## A target band gap among crystals of space group P2_1/c that contain oxygen

Which of 9 crystals of space group P2_1/c that contain oxygen has a band gap of 4.35 eV, within 0.10 eV? To find out, we calculate the band gap with HSE06 in VASP for one candidate after another. All crystal structures were first relaxed with r2SCAN, and the calculations were then done on those structures.

The mean atomic mass of each candidate is already known and is listed below.

| candidate | mean atomic mass (u) |
|---|---|
| ScOF | 26.65 |
| AuO | 106.48 |
| Cd2SiGeO6 | 42.15 |
| Ba2Bi2O5 | 85.85 |
| LuScAl2O6 | 36.99 |
| Bi2O3 | 93.19 |
| LiBO2 | 12.44 |
| YTaO4 | 55.64 |
| ZrGeO4 | 37.98 |

We rely on a trend seen in earlier results for crystals of space group P2_1/c that contain oxygen. Those with a higher mean atomic mass mostly have a smaller band gap. We start with LuScAl2O6. Its band gap is 4.78 eV. The value is too high, which points to a higher mean atomic mass. The next choice, Cd2SiGeO6 at 42.15 u, yields 3.68 eV. Too low. Moving to a lower mean atomic mass, the search takes ZrGeO4, at 37.98 u, which returns 4.32 eV. So this is the crystal that was looked for, and no further candidates need to be checked.